### Selecting among crystals that contain gallium by volume per atom

This search covered 14 crystals that contain gallium and sought a volume per atom of 27.3 Å³, within 0.6 Å³. Each candidate was calculated individually with PBE using VASP 6.6.1. The mean atomic mass, already known for every candidate, is listed in the following table.

```json
[
  {"candidate": "Ga3Sb5", "structure": "P4/mmm", "mean atomic mass (u)": 102},
  {"candidate": "GaIn3P4", "structure": "Cm", "mean atomic mass (u)": 67},
  {"candidate": "GaH", "structure": "Pmmn", "mean atomic mass (u)": 35},
  {"candidate": "Ga2PN", "structure": "P6/mmm", "mean atomic mass (u)": 46},
  {"candidate": "GaB3As4", "structure": "P-43m", "mean atomic mass (u)": 50},
  {"candidate": "GaBiTe2Se", "structure": "I-4m2", "mean atomic mass (u)": 123},
  {"candidate": "SrLi2GaS4", "structure": "I-42m", "mean atomic mass (u)": 37},
  {"candidate": "GaSb3", "structure": "Fm-3m", "mean atomic mass (u)": 109},
  {"candidate": "InGaZnO4", "structure": "R3m", "mean atomic mass (u)": 45},
  {"candidate": "GaInO2", "structure": "P4/mmm", "mean atomic mass (u)": 54},
  {"candidate": "Ga3BAs4", "structure": "I-42m", "mean atomic mass (u)": 65},
  {"candidate": "GaP", "structure": "Pmmm", "mean atomic mass (u)": 50},
  {"candidate": "GaInSe", "structure": "Cmmm", "mean atomic mass (u)": 88},
  {"candidate": "GaRe2Sb3", "structure": "P6/mmm", "mean atomic mass (u)": 135}
]
```

For crystals that contain gallium, earlier results indicated that the volume per atom was mostly larger when the mean atomic mass was higher. The choice of candidates followed this trend.

The search started with SrLi2GaS4 and obtained 21.3 Å³. As the result was too low, Ga3BAs4 followed, with a higher mean atomic mass of 65 u. It gave 20.9 Å³. The value for Ga3BAs4 did not follow the rule of thumb and lay further from the target. The mean atomic mass alone thus did not decide the outcome, and the search proceeded. As the result was too low, GaInSe followed, with a higher mean atomic mass of 88 u. It gave 27.6 Å³. The result met the target of 27.3 Å³ within the tolerance, and this crystal was taken as the one sought.